This search looks for the biaxial strain in the (001) plane that gives NiO (rock salt) a volume per atom of 9.41 Å³. The tolerance is 0.01 Å³. Each run uses revTPSS in VASP 6.6.1. The search is limited to -0.8, 0, +0.8 and +1.6 %. Runs cannot be made at any other setting.

The first run is at -0.8 %. It gives 9.13 Å³. The value so far is too low. It is known that stretching a crystal usually gives it more volume. The next setting is therefore 0 %. It gives 9.22 Å³. A straight line through the last two runs reaches the target at about +1.69 %. The nearest available setting is +1.6 %. It gives 9.41 Å³. This lies within the tolerance. The search took three runs.

The runs above are summarized in the table below. They are listed in the sequence in which they were run.

```
strain (%)  volume per atom (Å³)
-0.8                        9.13
0                           9.22
1.6                         9.41
```